The question is at which biaxial strain in the (11-20) plane the in-plane stress of Te (P3_221) reaches 1.6 GPa, within 0.2 GPa. I answered it with LDA calculations in CP2K 2026.2. The calculations can only be done at -2, -1, +1 and +2 %. Any answer has to come from that set.

First run: +1 %, giving 0.8 GPa. As the value is too low and more stretching needs more tensile stress, the search shifts to +2 %. That run gave 1.6 GPa. That meets the target: +2 % gives 1.6 GPa, against 1.6 GPa, after two runs.